### Finding the biaxial strain in the (001) plane that gives LuAl3 (Cu3Au type) the right mean nearest-neighbour distance

At what biaxial strain in the (001) plane does LuAl3 (Cu3Au type) arrive at a mean nearest-neighbour distance of 2.93 Å, give or take 0.01 Å? The search below answers this with PBE calculations in CP2K. Because runs can only be performed at -1, 0, +1 and +2 %, the question comes down to choosing among these settings.

At 0 %, the opening run comes out at 2.96 Å.

So far the result is too high. Physics offers a guide here: stretching a crystal usually moves its atoms apart. Following that hint, the next run uses -1 % and yields 2.93 Å.

The result sits close enough to the target to count as a hit, and the search finishes after two runs.